The question is which of 10 crystals that contain oxygen has a shear modulus of 65.4 GPa, within 3.0 GPa. The shear modulus is calculated for one candidate at a time with SevenNet-0 in SevenNet 0.13.0.

Below, the candidates are listed with their formation energy, taken from earlier calculations.

\begin{tabular}{lrr}
\hline
candidate & structure & formation energy (eV/atom) \\
\hline
ZrSiN2O & Cm & -1.72 \\
AlInCu2O4 & R-3m & -1.54 \\
GeSnCO & R3m & 0.01 \\
Hf2TiSnC2O2 & Pm & -1.43 \\
In2Cd3O6 & R3m & -1.27 \\
Ca2Ir3O8 & R-3m & -1.49 \\
GaBi3O6 & R3 & -1.34 \\
GeSnO4 & Pmmm & -1.60 \\
ZrHfSnO6 & P3m1 & -2.75 \\
BaZrAl2O6 & P4/mmm & -2.87 \\
\hline
\end{tabular}

For crystals that contain oxygen, earlier results suggest that a higher formation energy mostly goes with a lower shear modulus, and the choice of candidates follows this.

The calculation for Ca2Ir3O8, the first candidate, gives 27.8 GPa. The value falls short, so I move to ZrHfSnO6, where the formation energy is lower (-2.75 eV/atom). It gives 85.4 GPa. That is too high, so the next candidate should have a higher formation energy: ZrSiN2O, with -1.72 eV/atom. It gives 53.4 GPa. Summary after three runs: the search found no crystal. With 65.4 GPa as the target, the search rule and the results in hand place the wanted formation energy between -2.75 eV/atom and -1.72 eV/atom, and no remaining candidate has a value there. The closest result was 53.4 GPa, for ZrSiN2O.